The question addressed here is what biaxial strain in its plane gives WMoS4 (single layer) a mean nearest-neighbour distance of 2.3973 Å, to within 0.0020 Å. Each step is a calculation with Stillinger-Weber, carried out in LAMMPS 22 Jul 2025. The available settings are limited to -1, 0, +1 and +2 %.

At 0 %, the starting point, the result is 2.3838 Å.

The current value is too low, and stretching a crystal usually moves its atoms apart. The search therefore continued with +2 %, which produced 2.4086 Å.

On a straight-line estimate the target falls at about +1.1 %, so the next run is at the nearest setting, +1 %. It gives 2.3963 Å.

This is within the tolerance of the target, so the search ends here.